The aim is to find the biaxial strain in the (0001) plane that brings the strain normal to the plane of Si3H (P-3m1) to -0.59 %, with a tolerance of 0.10 %. Runs were done with rev-vdW-DF2 in VASP. The available settings are limited to -2, -1, +1 and +2 %.

At -2 %, a value of 1.33 % is obtained. The value so far is too high. Since a crystal that is stretched in a plane usually gets thinner across it, the next run uses -1 %, which gives 0.63 %. A straight line through the last two runs reaches the target at about +0.7 %. The nearest available setting is +1 %, which gives -0.59 %. The target of -0.59 % is thus met within tolerance, and the search stops here.

The table below lists every run mentioned above, in the sequence in which the runs were made.

| strain (%) | normal strain (%) |
|---|---|
| -2 | 1.33 |
| -1 | 0.63 |
| 1 | -0.59 |